Target: a minimum direct gap of 3.563 eV for NaI (rock salt), within 0.010 eV, reached by adjusting the pressure. Method: PBE+D3(BJ), in CP2K. Within this protocol, a run can be made at each of 0, 0.5, 1 and 1.5 GPa, and at no setting outside this list.

At 0.5 GPa, the starting point, the calculation gives 3.639 eV. This is too high. One run does not show which way to move, so a second run is made at 0 GPa. It gives 3.564 eV. This value satisfies the tolerance, so the protocol stops at this point.